Calculations at the MACE-MPA-0 level with MACE were used to find the biaxial strain in the (0001) plane for which the volume per atom of Co3RuSi4 (R3) equals 11.89 Å³ to within 0.02 Å³. Runs can be performed only at the settings 0, +1, +2 and +3 %, and no intermediate values are accessible.

At 0 %, a value of 11.42 Å³ was obtained. The value obtained so far was too low. Since stretching a crystal usually gives it more volume, the search moved to +2 %, which gave 11.72 Å³. A straight line through the last two runs reaches the target at about +3.1 %. The nearest available setting, +3 %, gave 11.88 Å³. With this value, the target is reproduced within the tolerance, and the search was terminated.